The aim is to find the biaxial strain in the (001) plane at which the minimum direct gap of SrHfAl6O12 (C2) reaches 3.47 eV, within 0.01 eV. This is determined by calculations with PBE in VASP. Calculations are available only at the following settings: -1.5, -0.75, 0, +0.75 and +1.5 %.

At 0 %, the first run yields 3.45 eV. Too low so far. The direction cannot be inferred from a single run, so the next run is at -1.5 %, with a result of 3.50 eV.

From a straight line through the two latest runs, the target lies at about -0.60 %. The nearest setting available is -0.75 %. It gives 3.47 eV. This lies within the tolerance of the target value, and the search ends here.

Table of all runs, listed in the order in which they were carried out:

```
strain (%)  minimum direct gap (eV)
0                              3.45
-1.5                           3.50
-0.75                          3.47
```